Crystals that contain iodine: a search by effective electron mass

Which of 12 crystals that contain iodine has an effective electron mass of 0.608 mₑ, within 0.020 mₑ? I calculate the effective electron mass with PBE in Quantum ESPRESSO 7.5, one candidate at a time. The table below lists the minimum direct gap of each candidate, taken from earlier calculations.

| candidate | structure | minimum direct gap (eV) |
|---|---|---|
| Cs2SnI4Br2 | I4/mmm | 0.41 |
| KIO4 | F-43m | 1.99 |
| RbPb2IO6 | Fm-3m | 1.93 |
| Cu5AgI6 | Pm | 1.03 |
| SrI2 | fluorite | 3.18 |
| K2PtI6 | Fm-3m | 0.41 |
| KAs4IO6 | P6/mmm | 2.80 |
| Ba3SrI4O2 | Cm | 3.37 |
| Cs2SnPbI6 | P4/m | 1.05 |
| CsCdIF2 | Pmmm | 2.24 |
| CuAg2TeS3I | Cm | 0.73 |
| TlPbI3 | cubic perovskite | 1.42 |

For crystals that contain iodine, a larger minimum direct gap has mostly gone with a larger effective electron mass in earlier results, and this guides my choice.

My first calculation is for KAs4IO6, which gives 0.371 mₑ. Too low. The next candidate should have a larger minimum direct gap, so I pick Ba3SrI4O2 (3.37 eV), which gives 0.593 mₑ. So this crystal is the one I wanted, and I stop here.